## Finding the biaxial strain in the (100) plane at which AlBN2 (Cm) reaches a given minimum direct gap

At what biaxial strain in the (100) plane does the minimum direct gap of AlBN2 (Cm) reach 3.79 eV, within 0.03 eV? To be settled by PBE calculations in GPAW. The crystal structures used here come from relaxations done with PBEsol. Only -1.6, -0.8, 0, +0.8 and +1.6 % can be run, and nothing else is available.

At -0.8 % the result is 3.65 eV. Too low so far, and one run does not show which way to move. Second run at +0.8 %: 3.39 eV. From a linear estimate the target lies at about -1.66 %. The run at -1.6 %, as near as is available, gives 3.79 eV. That meets the target of 3.79 eV within tolerance. No further runs needed.